Co2Ir (P3m1): adjusting strain along [1-100] under uniaxial stress to reach a chosen uniaxial stress

Goal: find the strain along [1-100] under uniaxial stress at which the uniaxial stress of Co2Ir (P3m1) reaches 1.968 GPa, within 0.400 GPa. We run PBE calculations in VASP. The only settings we can calculate are -1, -0.5, +0.5 and +1 %.

At +1 % the calculation returns 3.524 GPa. So far the value is too high, and more stretching needs more tensile stress. This points to -0.5 % as the next setting. It gives -1.851 GPa. Drawing a straight line through the last two points puts the target near +0.57 %. At +0.5 %, the nearest option, we obtain 1.788 GPa. That is within the tolerance. The search takes three runs in total.